Tuning the volume per atom of Ga4Sb2AsP (Cm) by biaxial strain in the (001) plane

This search aimed to find the biaxial strain in the (001) plane that brings the volume per atom of Ga4Sb2AsP (Cm) to 25.500 Å³, within 0.040 Å³. All runs used SevenNet-0 in SevenNet 0.13.0. Runs were only possible at -1.6, -0.8, 0, +0.8 and +1.6 %.

Starting at 0 %, we obtained 25.691 Å³. Because stretching a crystal usually gives it more volume and the last result was too high, the next setting followed directly: -0.8 %. Its run gave 25.486 Å³. It lay within the tolerance, and the search stopped there. Exactly 25.500 Å³ would lie at about -0.745 %, interpolated between the runs.